Using MACE with MACE-MPA-0, we search for the biaxial strain in the (100) plane giving Pt7IrSi8 (Pm) a volume per atom of 14.7 Å³, within 0.1 Å³. We can run at -3, -1.5, 0, +1.5 and +3 % only.

We start at 0 % and obtain 15.1 Å³. Next comes -3 %, chosen because stretching a crystal usually gives it more volume and the value so far is too high. This run gives 14.7 Å³. The target of 14.7 Å³ is thus met within the tolerance after two runs.